### A wanted bulk modulus within a set of crystals that contain zinc

We have 9 crystals that contain zinc and want one with a bulk modulus of 99.56 GPa, give or take 4.00 GPa. The bulk modulus is calculated with PBEsol, using VASP, for one crystal at a time. The following table gives the formation energy for each candidate, as obtained in earlier calculations.

```
candidate,structure,formation energy (eV/atom)
ZnS,rock salt,-0.5443
Hf4Zn3SnO12,Im-3,-2.6687
Mg3ZnGe2O8,R-3m,-2.2408
Zn3TeSe2,P-3m1,-0.3204
ZnSiO3,Amm2,-2.2398
ZrZnO3,R3c,-2.6407
CaZnC2O6,R-3,-1.9309
Mg3ZnSe4,P-43m,-1.0658
ZnPd,P4/mmm,-0.5705
```

For crystals that contain zinc, earlier results give a useful rule: the formation energy and the bulk modulus mostly move in opposite directions, so a higher formation energy points to a lower bulk modulus. We let this guide the search. The search starts at ZnSiO3, and the bulk modulus we obtain is 109.39 GPa. That is too high, so we turn to a crystal with a higher formation energy: CaZnC2O6, with −1.9309 eV/atom. It gives 102.74 GPa. This result agrees with 99.56 GPa within the tolerance, and the search ends with this crystal after two runs.